We wish to determine the pressure for which Cd2Cu2N (P4/mmm) has a volume per atom of 14.645 Å³, allowing a tolerance of 0.050 Å³. Each trial is a calculation with PET-MAD-S 1.6, carried out in UPET. The admissible settings for a run are 0, 1.5, 3 and 6 GPa. No other values can be treated.

We begin at 3 GPa, which yields 14.526 Å³. We know from physics that pressure lowers the volume per atom. With the present value too low, the appropriate next setting is 0 GPa, and the calculation there gives 15.127 Å³. The results at 0 GPa and 3 GPa lie on either side of the target, so we choose 1.5 GPa, which lies between them. This gives 14.798 Å³. No available setting meets the target of 14.645 Å³. It lies between the results for the neighbouring settings 1.5 GPa and 3 GPa, but both fall outside the tolerance. The nearest result is that for 3 GPa, namely 14.526 Å³, and linear interpolation places the target at about 2.3 GPa.